Goal: a minimum direct gap of 2.4 eV (tolerance 0.1 eV) among 11 films with (100) faces. Method: PBEsol in VASP, one candidate per run.

Earlier calculations provide the mean nearest-neighbour distance for all candidates. I list them here.

\begin{tabular}{lrrr}
\hline
candidate & crystal structure & film & mean nearest-neighbour distance (Å) \\
\hline
GaAlSb2(100) & P-4m2 & 15.2 Å & 2.65 \\
PbO2(100) & rutile & 5.0 Å & 2.13 \\
ZrO2(100) & – & 7 Å, O at the surface & 2.01 \\
Si5S2O8(100) & – & 10 Å, S at the surface & 1.81 \\
CdPb3Te4(100) & C2/m & 21.9 Å & 3.05 \\
TaNO(100) & C2/m & 6.2 Å & 1.95 \\
SnPbTeSe(100) & P4/nmm & 4.4 Å & 2.88 \\
SrCaTi2O6(100) & I-42m & 8.1 Å & 1.98 \\
Ga5As2P3(100) & C2 & 4.4 Å & 2.52 \\
ZrTiO4(100) & Pmma & 5.8 Å & 1.92 \\
Ga2InSb3(100) & I-4m2 & 8.8 Å & 2.68 \\
\hline
\end{tabular}

Among films with (100) faces, earlier results indicate that a larger mean nearest-neighbour distance usually comes with a smaller minimum direct gap. This tells me which candidate to try.

I began with CdPb3Te4(100), whose minimum direct gap I calculated as 0.7 eV. To bring the value up, I picked Ga5As2P3(100), with a smaller mean nearest-neighbour distance (2.52 Å), and got 0.4 eV. Against the rule of thumb, Ga5As2P3(100) moved away from the target. Since the mean nearest-neighbour distance does not decide everything, I carried on. Since the value falls short of the target, I took ZrTiO4(100), whose mean nearest-neighbour distance is smaller at 1.92 Å. The result was 2.6 eV. A straight line through the last two results puts the target at a mean nearest-neighbour distance of about 1.97 Å. Of the remaining candidates, SrCaTi2O6(100) comes nearest (1.98 Å), and it gave 2.5 eV. With this result inside the tolerance, I have found the crystal, after four runs.